**Matching a set value of ionisation energy in a screen of films that contain oxygen**

Among 9 films that contain oxygen, one with an ionisation energy of 6.9 eV, within 0.1 eV, was sought. The ionisation energy was calculated for one candidate at a time with GPAW at the r2SCAN level. The band gap of each candidate is known from earlier calculations and is listed below.

| candidate | crystal structure | film | band gap (eV) |
|---|---|---|---|
| ZrGeO4(010) | P2_1/c | 9.3 Å | 3.5 |
| GeO2(110) | I-42d | 7.2 Å | 3.0 |
| CO2(100) | P4_12_12 | 8.1 Å | 5.4 |
| KBrO3(11-20) | R3m | 5.9 Å | 4.9 |
| MgZnO2(10-10) | R-3m | 4.3 Å | 1.2 |
| V2O5(010) | Pmmn | 11.6 Å | 1.4 |
| ZnO(110) | rock salt | 15.1 Å | 0.6 |
| Ba2TaBiO6(010) | C2/m | 6.1 Å | 3.4 |
| ZrO2(100) | P4_2/nmc | 9.0 Å | 3.5 |

Earlier results for films that contain oxygen show that those with a larger band gap mostly have a higher ionisation energy. This is used to guide the choice of candidates.

The search was started with ZrGeO4(010). Its ionisation energy was found to be 7.9 eV. A result above the target was obtained, so GeO2(110) was selected, having a smaller band gap of 3.0 eV. The calculation gave 8.4 eV. For GeO2(110), the deviation from the target increased, in contradiction to the rule of thumb. Factors other than the band gap must contribute, and further candidates were considered. Since the last result was too high, a candidate with a smaller band gap was taken. For V2O5(010) (1.4 eV), 6.9 eV was obtained. The target of 6.9 eV is thus met within the tolerance, and the search is concluded after three runs.